Here the goal is a band gap of 1.61 eV, to within 0.06 eV, among 14 crystals that contain arsenic. I did the calculations one by one with HSE06 in VASP. The crystal structures come from a prior r2SCAN relaxation. The mean atomic mass is already known for every candidate, as listed below.

| candidate | mean atomic mass (u) |
|---|---|
| SrAl2As2 (P6_3/mmc) | 58 |
| In3As2P (Cmc2_1) | 88 |
| MgSiSbAs (I2_12_12_1) | 62 |
| AlB3As4 (P-43m) | 45 |
| PtSbAs (P2_13) | 131 |
| Ga2In4Sb3As3 (C2) | 99 |
| Ga2In3Sb2As3 (R3m) | 95 |
| Zn2Si2SbAsP2 (P1) | 56 |
| Al2Ga5Bi3As4 (R3m) | 95 |
| B3AsP2 (P3m1) | 28 |
| Cu3AsSe4 (Pc) | 73 |
| InAs (Pa-3) | 95 |
| Nb3AsP2 (Cc) | 69 |
| AlInAs2 (I-42d) | 73 |

Earlier results for crystals that contain arsenic suggest that the band gap is mostly smaller when the mean atomic mass is higher. That guided my choice.

The first run, on In3As2P, gives 0.75 eV. That is too low. The next candidate has a lower mean atomic mass. It is Zn2Si2SbAsP2, at 56 u, and it gives 1.50 eV. A straight line through the last two results puts the target at a mean atomic mass of about 51 u. Of the candidates left, AlB3As4 comes nearest with 45 u, and it gives 1.59 eV. This is the one, and the search ends here.